Adjusting strain along [100] under uniaxial stress to reach a chosen transverse strain in AlGaIn2O6 (Cm)

This search varies the strain along [100] under uniaxial stress for AlGaIn2O6 (Cm). The target transverse strain is 0.90 %, within 0.08 %. Each run is a calculation with PBE in VASP 6.6.1. Only the settings -2.4, -1.2, +1.2 and +2.4 % can be computed.

At -1.2 %, the first run gives 0.42 %.

The value is too low. We know that a crystal that is stretched in one direction usually shrinks across it. So we move to -2.4 %. The result is 0.85 %. This is within the tolerance. The search ends.